The aim is to find the share of As replaced by P at which Cu4BiAs3S4 (Pm) has a formation energy of -0.168 eV/atom (tolerance 0.002 eV/atom). Calculations were run with PBEsol in VASP 6.6.1. The available settings are limited to 0, 33.3, 66.7 and 100 %.

Run 1 is at 0 % and gives -0.158 eV/atom.

The first run used a setting at one end of the available range, and its value was too high. Only settings on one side therefore remain, and the next is 66.7 %, which gives -0.174 eV/atom.

On a straight-line estimate the target falls at about 42 %, so the next run is at the nearest setting, 33.3 %. It gives -0.167 eV/atom.

As this is close enough to the target of -0.168 eV/atom, no further runs were needed.